Matching a required maximum gap near the Fermi level within a set of point defects in crystals that contain aluminium

Using VASP at the r2SCAN level, I search 14 point defects in crystals that contain aluminium for a maximum gap near the Fermi level of 1.831 eV, with a tolerance of 0.200 eV, calculating one candidate at a time. From earlier calculations, I have the following values of distance to the site's neighbours for the candidates.

| candidate | crystal structure | defect | mean distance to neighbours (Å) |
|---|---|---|---|
| AlGa3SbAs3 | Pmm2 | Si-doped, cell of 32 atoms | 2.4101 |
| LaAlO3 | Cmcm | Mg-doped, cell of 30 atoms | 1.9315 |
| Al3As2P | I-4m2 | S-doped, cell of 30 atoms | 2.4495 |
| AlF3 | R-3c | O-doped, cell of 32 atoms | 1.8495 |
| GaAlAs2 | Cm | 12.5% Si | 2.4113 |
| YAlO3 | Pnma | 4.17% P | 2.2123 |
| Al2GaBP4 | Pmm2 | Ge-doped, cell of 32 atoms | 2.4272 |
| Sc4AlN5 | I4/m | Sn-doped, cell of 30 atoms | 2.2195 |
| Al5GaAs6 | Cm | 20% Pb | 2.7553 |
| AlInAsP | Pmm2 | Mg-doped, cell of 32 atoms | 2.5523 |
| AlN | wurtzite | 4.17% C | 1.9606 |
| ScAl2InS6 | R3 | Ga-doped, cell of 40 atoms | 2.4894 |
| AlAgO2 | R-3m | Sc-doped, cell of 28 atoms | 2.0827 |
| Sc3Al2N5 | R-3m | O-doped, cell of 40 atoms | 2.2129 |

In earlier results for point defects in crystals that contain aluminium, candidates with a larger distance to the site's neighbours mostly showed a smaller maximum gap near the Fermi level. I choose the next candidate accordingly. A first calculation for O-doped AlF3 yields 5.461 eV. With the result above the target, I move to S-doped Al3As2P, whose distance to the site's neighbours of 2.4495 Å is larger. The calculation gives 1.813 eV. This crystal matches the target of 1.831 eV within the tolerance, so it is the one I was looking for. The search took two runs.